# Screening crystals of space group P-3m1 for a given mean nearest-neighbour distance

We search 8 crystals of space group P-3m1 for a mean nearest-neighbour distance of 2.25 Å, allowing 0.02 Å. The mean nearest-neighbour distance of each candidate is computed separately with SevenNet-l3i5 in SevenNet. The mean atomic masses of the candidates, known in advance, are:

```
candidate   mean atomic mass (u)
Ag3Bi2SbS6                  88.0
HfWN2                       97.6
LaAl2Pb2                   121.5
TlPt2S3                    115.1
Nb4BPO2                     55.7
Ga2O3                       37.5
MnFe2Ni9                    57.9
Sr3Zr2NbO9                  45.5
```

Earlier results for crystals of space group P-3m1 show that those with a higher mean atomic mass mostly have a larger mean nearest-neighbour distance. This guides the choice of candidates.

First, Nb4BPO2: the result is 2.30 Å.

Since the value is above the target, we turn to Sr3Zr2NbO9, with a lower mean atomic mass of 45.5 u. It returns 2.24 Å.

With this, the crystal that was looked for is found.